**Finding a given longitudinal speed of sound within crystals that contain barium**

Which of 16 crystals that contain barium has a longitudinal speed of sound of 5.99 km/s, within 0.10 km/s? The longitudinal speed of sound is calculated with PBEsol in VASP 6.6.1, one candidate at a time. The volume per atom of every candidate is known from earlier calculations:

| candidate | structure | volume per atom (Å³) |
|---|---|---|
| BaHf2PbO6 | Pmm2 | 14.203 |
| BaCaLi2As2 | P-3m1 | 22.908 |
| BaTe | rock salt | 42.305 |
| BaSrMo2O8 | I-4 | 15.380 |
| Ba2NiMoO6 | Fm-3m | 12.842 |
| BaPdO2 | P4/mmm | 15.696 |
| BaTaNO2 | P4/mmm | 13.738 |
| Ba2Bi2Se3O2 | C2/m | 26.130 |
| Ba2TiPbO6 | P4/mmm | 14.120 |
| BaLiAs | P6_3/mmc | 26.347 |
| BaCa2AsP | P4mm | 35.305 |
| BaPbSe2 | P4/mmm | 31.894 |
| Ba2Hg | I4/mmm | 42.377 |
| BaSrF4 | R-3m | 17.590 |
| BaHfZn2 | P4/mmm | 22.569 |
| Ba2YBiO6 | Fm-3m | 15.714 |

In earlier results for crystals that contain barium, those with a larger volume per atom mostly have a lower longitudinal speed of sound. The choice of candidate follows this trend. The search starts with BaTaNO2, which gives 6.55 km/s. This is too high, so the next candidate has a larger volume per atom: BaSrF4, at 17.590 Å³. It gives 4.73 km/s. Linear estimate: a volume per atom of about 14.923 Å³. Nearest remaining candidate: BaSrMo2O8, at 15.380 Å³, giving 4.64 km/s. The value of BaSrMo2O8 went the wrong way, so the volume per atom does not settle the result on its own. The search continues. Since the result lies below the target, Ba2TiPbO6 comes next, with a smaller volume per atom of 14.120 Å³. Its value is 5.96 km/s. This is the crystal the search was looking for.